## Screening crystals that contain boron by minimum direct gap

The aim is to find, among 13 crystals that contain boron, one with a minimum direct gap of 4.048 eV, give or take 0.100 eV. Candidates are calculated one by one with PBE+D3(BJ) in CP2K 2026.2. Here is the volume per atom for each candidate, taken from earlier calculations.

```
candidate,structure,volume per atom (Å³)
Ga2InB2As5,I-4m2,19.95
MgB2H8,P-3m1,9.04
LiBS2,P3m1,14.61
AlB7P8,Imm2,16.27
AlBAs2,P-4m2,18.07
BP,R-3m,11.50
AlBN2,P-4m2,8.00
B2BiAs,P-4m2,16.85
LiBO2,P3m1,7.43
AlB4P5,Cm,12.97
AlB5P3N3,C2,14.50
B2PN,P-4m2,8.60
Al2BAs3,P3m1,19.73
```

Earlier results for crystals that contain boron show that those with a larger volume per atom mostly have a smaller minimum direct gap, which helps guide the choice. For the first candidate, AlB5P3N3, the calculated minimum direct gap is 1.857 eV. That is too low, so a crystal with a smaller volume per atom is next: AlBN2, whose volume per atom is 8.00 Å³. It gives 3.140 eV. Too low, so the next pick has a smaller volume per atom. That is LiBO2, at 7.43 Å³, and it comes out at 4.002 eV. That is a match, which ends the search after three runs.